Which of these 12 films that contain gallium has a surface energy of 1.550 J/m², within 0.050 J/m²? I calculate the surface energy one candidate at a time, with PET-OMat-S+D3(BJ) in UPET.

Each candidate's mean nearest-neighbour distance, taken from earlier calculations, is shown below.

| candidate | crystal structure | film | mean nearest-neighbour distance (Å) |
|---|---|---|---|
| AlGaInP3(010) | Cm | 6.0 Å | 2.3744 |
| Li3Al2GaO6(010) | C2/m | 12.8 Å | 1.9148 |
| Ga3Sb2As(100) | I-4m2 | 4.2 Å | 2.5369 |
| Ga6Sb2AsP3(100) | C2 | 6.1 Å | 2.4127 |
| Al2GaSbAs2(11-20) | P3m1 | 4.1 Å | 2.4589 |
| NbGaC2(10-10) | P6_3mc | 8.9 Å | 1.9585 |
| AgGaS2(110) | I-42d | 8.2 Å | 2.3065 |
| Ga6As5P(010) | Cm | 6.0 Å | 2.4220 |
| GaAlAs2(11-20) | R3m | 4.0 Å | 2.4183 |
| GaP(110) | zinc blende | 3.8 Å | 2.3087 |
| GaInN2(11-20) | P3m1 | 10.1 Å | 1.9732 |
| Al3Ga2As3P2(100) | Imm2 | 5.9 Å | 2.4007 |

I rely on a trend seen in earlier results for films that contain gallium: a larger mean nearest-neighbour distance usually means a lower surface energy.

1. The first calculation, for GaAlAs2(11-20), gives 0.749 J/m².
2. Below target. The next choice is NbGaC2(10-10), with a smaller mean nearest-neighbour distance of 1.9585 Å, giving 1.770 J/m².
3. Too high. Moving to a larger mean nearest-neighbour distance, the next choice is GaInN2(11-20) (1.9732 Å), which yields 1.542 J/m².

That is the crystal sought. I needed three runs to find it.